Which pressure gives CaFeSO (Cmc2_1) a lattice parameter b of 6.4583 Å, within 0.0050 Å? Runs with revTPSS in VASP settle this. Calculations can only be run at the following settings: 0, 2, 4 and 8 GPa.

At 2 GPa the result is 6.4903 Å. The current result is too high. Given that pressure usually shortens the lattice parameters, 8 GPa is the sensible next choice, and it yields 6.4351 Å. A linear estimate from the last two runs puts the target near 5.5 GPa. We take the closest setting, 4 GPa, and obtain 6.4612 Å. That lies within the tolerance, and the search is complete after three runs.